We are looking among 14 indium-doped crystals for one with a change in volume per atom of -0.6 %, give or take 0.1 %. Each candidate is calculated separately with PBEsol in VASP. For each candidate, the distance to the site's neighbours is already known from earlier calculations, as listed here.

```
candidate    crystal structure                                                               defect  mean distance to neighbours (Å)
CdPbSe2                   R-3m                                           In-doped, cell of 28 atoms                            2.954
Ti3NbO8                   Cmmm                                           In-doped, cell of 24 atoms                            2.135
Zr3TiSi4                    Pm                                           In-doped, cell of 32 atoms                            2.784
SrTiO3                  I4/mcm                                           In-doped, cell of 40 atoms                            2.099
Si13Ge                      Cm                                           In-doped, cell of 28 atoms                            2.552
ZnAg2GeS4                  I-4                                           In-doped, cell of 32 atoms                            2.448
SnPbSeS                    R3m                                           In-doped, cell of 28 atoms                            2.871
Mg3Pb3SeS5                P3m1                                           In-doped, cell of 48 atoms                            2.884
Zn3CdTe2Se2                 Pm                                           In-doped, cell of 32 atoms                            2.810
YCo2Ge2                 I4/mmm                                           In-doped, cell of 25 atoms                            2.502
Ti3Au                    Pm-3n                                           In-doped, cell of 32 atoms                            2.874
Sc2AgGeN4                P-6m2                                           In-doped, cell of 32 atoms                            2.226
ZrHfS4                  P2_1/m                                           In-doped, cell of 24 atoms                            2.662
Ga2CdGeN4                  I-4  In-doped, +1.5% biaxial strain in the (001) plane, cell of 32 atoms                            2.158
```

Earlier results for indium-doped crystals show that those with a larger distance to the site's neighbours mostly have a smaller change in volume per atom. We use this to choose the next candidate. We start with In-doped Sc2AgGeN4: 0.9 %. Above the target, so a larger distance to the site's neighbours is next: In-doped Si13Ge with 2.552 Å. Result: 1.9 %. In-doped Si13Ge went the wrong way despite its distance to the site's neighbours. So distance to the site's neighbours alone does not decide it, and the search goes on. Since that is too high, we choose In-doped CdPbSe2, with a larger distance to the site's neighbours of 2.954 Å, and obtain -1.1 %. A straight line through the last two results puts the target at a distance to the site's neighbours of about 2.887 Å. The nearest remaining candidate is In-doped Mg3Pb3SeS5, at 2.884 Å, and it gives -0.6 %. That matches the target -0.6 % within the tolerance, so this is the crystal we wanted.